At what biaxial strain in its plane does the band gap of Sn3PbSe2S2 (single layer) reach 1.38 eV, within 0.01 eV? Calculations with PBE in VASP are used to answer this. Runs can be performed only at 0, +1.5, +3 and +4.5 %.

Starting at +4.5 %, one obtains 1.50 eV. At the extreme setting used first, the value was too high. This leaves only the settings on one side to be tried. The run at +3 % gives 1.43 eV. The straight line through the two most recent results meets the target at about +1.9 %. The nearest possible setting is +1.5 %, and it gives 1.37 eV. That result lies within the tolerance, and the search is complete.